# A target work function among films that contain palladium

One candidate at a time, PBEsol runs in VASP look for a crystal among 8 films that contain palladium with a work function of 3.15 eV, within 0.03 eV.

Earlier calculations give the mean nearest-neighbour distance of each candidate:

```json
[
  {"candidate": "Ni4Pd(001)", "crystal structure": "C2/m", "film": "5.3 Å", "mean nearest-neighbour distance (Å)": 2.427},
  {"candidate": "PdTe2(001)", "crystal structure": "Pa-3", "film": "9.8 Å", "mean nearest-neighbour distance (Å)": 2.683},
  {"candidate": "Y2Pd2Pb(100)", "crystal structure": "P4/mbm", "film": "11.6 Å", "mean nearest-neighbour distance (Å)": 2.829},
  {"candidate": "Ni2Pd(010)", "crystal structure": "Immm", "film": "7.0 Å", "mean nearest-neighbour distance (Å)": 2.468},
  {"candidate": "CoNiPdPt(110)", "crystal structure": "P4mm", "film": "7.5 Å", "mean nearest-neighbour distance (Å)": 2.520},
  {"candidate": "PdPtSi2(100)", "crystal structure": "Pmn2_1", "film": "7.1 Å", "mean nearest-neighbour distance (Å)": 2.376},
  {"candidate": "NiPdSn2(100)", "crystal structure": "Pmn2_1", "film": "5.8 Å", "mean nearest-neighbour distance (Å)": 2.557},
  {"candidate": "Ni3Pd(100)", "crystal structure": "Pmmn", "film": "8.3 Å", "mean nearest-neighbour distance (Å)": 2.478}
]
```

Since a larger mean nearest-neighbour distance has mostly meant a smaller work function for films that contain palladium in earlier results, the next candidate is picked by its mean nearest-neighbour distance.

The first candidate, Ni2Pd(010), gives 5.03 eV. This is too high. The next candidate should have a larger mean nearest-neighbour distance. Y2Pd2Pb(100), at 2.829 Å, gives 3.13 eV. The result meets the target of 3.15 eV, which ends the search with this crystal.